## Tuning the biaxial strain in the (001) plane to reach a chosen density for ZnSe (zinc blende)

For ZnSe (zinc blende), the question was which biaxial strain in the (001) plane would bring the density to 5.17 g/cm³, within 0.01 g/cm³. Runs with PET-MAD-S 1.6 in UPET were made to settle it. Only 0, +0.75, +1.5 and +2.25 % were open to calculation, so the answer had to be chosen from among these values.

At 0 %, the first calculation gave 5.27 g/cm³. Given a value that was too high, and given that stretching a crystal usually lowers its density, the search moved to +0.75 %. The calculation returned 5.24 g/cm³. Drawing a straight line through the last two results, we estimated the target at about +2.50 %. We ran at +2.25 %, the nearest available setting, and obtained 5.17 g/cm³. With the result inside the tolerance around the target of 5.17 g/cm³, the search finished after three runs.